**Searching crystals that contain antimony for a target density**

PBE+D3(BJ) calculations in VASP 6.6.1, one candidate at a time, are used to find which of 11 crystals that contain antimony has a density of 6.529 g/cm³ to within 0.100 g/cm³. Each candidate's mean atomic mass is known in advance, as follows:

| candidate | structure | mean atomic mass (u) |
|---|---|---|
| Sc2Sb2Te3S3 | Cm | 81.24 |
| SnBiSbS4 | I-4m2 | 82.53 |
| SbTe | P-3m1 | 124.68 |
| Bi2Sb2Te4SeS | Cm | 128.29 |
| AuSbO2 | P4mm | 87.68 |
| Sb2Te3 | Pnma | 125.26 |
| InBSb2 | R3 | 92.29 |
| Ga2SbAs | P4mm | 84.03 |
| GaSb3Te4Se2 | Pm | 110.33 |
| B6SbN7 | Fmm2 | 20.33 |
| B7SbN8 | Pmm2 | 19.34 |

Among crystals that contain antimony, a higher mean atomic mass has mostly gone with a higher density in earlier results. The search uses this to pick candidates.

First candidate: Sc2Sb2Te3S3, density 5.061 g/cm³.

The result is too low. Moving to a higher mean atomic mass, SbTe at 124.68 u gives 6.663 g/cm³.

Too high, so a crystal with a lower mean atomic mass is next: GaSb3Te4Se2 (mean atomic mass 110.33 u). It gives 6.470 g/cm³.

The result is close enough to 6.529 g/cm³, and the search ends with this crystal.